Screening oxygen interstitials in crystals that contain aluminium by defect formation energy

Among 10 oxygen interstitials in crystals that contain aluminium, the one with a defect formation energy of -3.526 eV, within 0.200 eV, is sought. The defect formation energy is calculated for one candidate at a time, with PBEsol in Quantum ESPRESSO.

For each candidate, maximum shift of a host atom has already been calculated. The results are given in the table.

| candidate | crystal structure | defect | max. shift of a host atom (Å) |
|---|---|---|---|
| Al2B4PN5 | C222 | O interstitial, cell of 25 atoms | 0.700 |
| AlGaIn2O6 | P-6m2 | O interstitial, cell of 31 atoms | 0.795 |
| Al3Pd2 | P-3m1 | O interstitial, cell of 31 atoms | 0.359 |
| Sc5AlInN7 | Cm | O interstitial, cell of 29 atoms | 0.503 |
| Al2GaInO6 | R3 | O interstitial, cell of 41 atoms | 0.771 |
| GaAlP2 | R3m | O interstitial, +4.5% biaxial strain in the (0001) plane, cell of 29 atoms | 0.466 |
| Al2AsP | P-4m2 | O interstitial, cell of 33 atoms | 0.436 |
| Ti3Al8Mo | Imm2 | O interstitial, cell of 25 atoms | 0.163 |
| Ti2AlN | P6_3/mmc | O interstitial, cell of 33 atoms | 0.359 |
| Ti2Al5 | R-3m | O interstitial, cell of 29 atoms | 0.076 |

Earlier results for oxygen interstitials in crystals that contain aluminium show that those with a larger maximum shift of a host atom mostly have a higher defect formation energy. This is used to guide the choice. For the O interstitial in AlGaIn2O6, taken first, a defect formation energy of 1.799 eV is found. This is too high. So a crystal with a smaller maximum shift of a host atom is taken next: the O interstitial in Ti3Al8Mo, with 0.163 Å. It gives -2.528 eV. The result is too high. A smaller maximum shift of a host atom is therefore sought. The O interstitial in Ti2Al5 is chosen (0.076 Å), and it gives -5.703 eV. The search ends without a match. From the results so far and the search rule, the wanted crystal should have a maximum shift of a host atom between 0.076 Å and 0.163 Å. No untried candidate falls in this range. The closest result was obtained for the O interstitial in Ti3Al8Mo, at -2.528 eV.